A volume per atom of 14.836 Å³, within 0.100 Å³, is targeted for Rb2AgPO4 (P2_1/m) by varying the pressure. All runs were made in UPET 0.3.1 with PET-MAD-S 1.6. Apart from 0, 3, 6 and 9 GPa, no settings are accessible to the runs.

Starting at 0 GPa, the result is 16.614 Å³. The value so far is too high. Since pressure lowers the volume per atom, the next run uses 6 GPa, which gives 15.035 Å³.

The change was in the right direction but too small, so the next run was made further on, at 9 GPa. This gives 14.496 Å³. No available setting reaches the target of 14.836 Å³ within tolerance. It is bracketed by the neighbouring settings 6 GPa and 9 GPa, of which 6 GPa is closer, with 15.035 Å³. From a straight line between the two results, the target would be met at about 7.1 GPa.

All runs described above are listed below in the order in which they were carried out.

```json
[
  {"pressure (GPa)": 0, "volume per atom (Å³)": 16.614},
  {"pressure (GPa)": 6, "volume per atom (Å³)": 15.035},
  {"pressure (GPa)": 9, "volume per atom (Å³)": 14.496}
]
```